# Tuning the volume per atom of ZrTiO4 (Pmn2_1) by adjusting the biaxial strain in the (001) plane

The question here is at which biaxial strain in the (001) plane the volume per atom of ZrTiO4 (Pmn2_1) reaches 11.63 Å³, within 0.01 Å³. We answer it with rigid-ion Morse calculations in LAMMPS. The available settings for this search are -1.5, -1, -0.5 and 0 %, so the answer has to be taken from these alone.

The initial setting is -1.5 %, and it gives 11.48 Å³. With the value too low, the choice of the next setting follows from the fact that stretching a crystal usually gives it more volume. Accordingly, -0.5 % is tried next, and it yields 11.58 Å³.

A straight line through the last two runs reaches the target at about 0.00 %. The nearest available setting is 0 %, which gives 11.64 Å³. This is within the tolerance, and the search ends with three runs in total.